We want the pressure at which LaSc2BiO6 (P3m1) has a lattice parameter c of 12.1014 Å, to within 0.0200 Å. The runs use PBE in VASP. The available settings are 0, 2.5, 5 and 7.5 GPa. There are no runs at any other setting.

Starting point: 2.5 GPa, which gives 11.9049 Å. Current value: too low. The physics says that pressure usually shortens the lattice parameters, so the next setting is 0 GPa, and it yields 12.1022 Å. This lies within the tolerance of the target, and the search is done. Interpolated between the runs, the setting for exactly 12.1014 Å is about 0.01 GPa.